This search looked among 11 crystals of space group I-42m for one with a minimum direct gap of 1.5 eV, within 0.1 eV. Candidates were calculated one after another using vdW-DF-cx in SIESTA.

Before the search, the mean nearest-neighbour distance of each candidate was already known from earlier calculations:

| candidate | mean nearest-neighbour distance (Å) |
|---|---|
| Hf3TiO8 | 1.979 |
| K3TaO8 | 1.858 |
| TiZnCu2S4 | 2.293 |
| ZrZnCu2Se4 | 2.457 |
| Mg2GaCuTe4 | 2.659 |
| Cs3TaO8 | 1.919 |
| TiSn3O8 | 1.994 |
| Ca2GaCuTe4 | 2.729 |
| TiZnCu2Se4 | 2.433 |
| K3NbO8 | 1.847 |
| Rb3TaO8 | 1.887 |

The choice of the next candidate was guided by earlier results for crystals of space group I-42m: in these, a larger mean nearest-neighbour distance was mostly found together with a smaller minimum direct gap.

1. The search began with TiZnCu2Se4, whose minimum direct gap came out as 0.6 eV.
2. Since the value was too low, TiZnCu2S4 was calculated next, as its mean nearest-neighbour distance of 2.293 Å was smaller. The result was 0.9 eV.
3. A linear estimate from the last two results placed the target near a mean nearest-neighbour distance of 2.013 Å. The closest remaining candidate was TiSn3O8, at 1.994 Å, which gave 1.5 eV.

The search ended here, since this crystal was the one being looked for.